## Li5HfP3 (C2/c): solving for the biaxial strain in the (001) plane at a wanted minimum direct gap

Calculations with PBE in GPAW were used to find the biaxial strain in the (001) plane at which the minimum direct gap of Li5HfP3 (C2/c) is 1.18 eV, within 0.01 eV. Only -2.4, -1.6, -0.8 and 0 % can be run, and nothing in between.

First run, at 0 %: 1.12 eV. Result of the first run is too low, and it was taken at the outermost setting. The search therefore continues on the only side left, with -0.8 %, giving 1.15 eV. The last two runs, joined by a straight line, reach the target at roughly -1.60 %. At -1.6 %, the nearest possible setting, the result is 1.18 eV. That is close enough to 1.18 eV to be within the tolerance, so no further runs are needed.